We sought, among 10 crystals that contain aluminium, a crystal with a volume per atom of 18.9 Å³, within 0.3 Å³. The volume per atom was calculated for one candidate at a time with PBE in GPAW. For all candidates, the mean atomic mass is available beforehand, as listed below.

| candidate | structure | mean atomic mass (u) |
|---|---|---|
| Nb4AlGaC2 | P-3m1 | 62 |
| Ti2Al2Cu3Ag | Pm | 56 |
| Mn6AlIn | Pm-3 | 59 |
| Mn6AlGaC2 | Fm-3m | 45 |
| Sc4AlInIr2 | Pmmm | 88 |
| Al5Mo3 | P4/mmm | 53 |
| AlGa4InN6 | Cm | 42 |
| ScAl2In | P4/mmm | 53 |
| Al2Ni | P-3m1 | 38 |
| LiAlAg2 | Heusler | 62 |

The choice of the next candidate draws on earlier results for crystals that contain aluminium, in which a higher mean atomic mass was mostly accompanied by a larger volume per atom. The first calculation, for Ti2Al2Cu3Ag, yields a volume per atom of 14.9 Å³. Being below the target, this result points to a higher mean atomic mass. Sc4AlInIr2, with 88 u, was therefore calculated next and gives 19.1 Å³. This is the crystal sought, identified after two runs.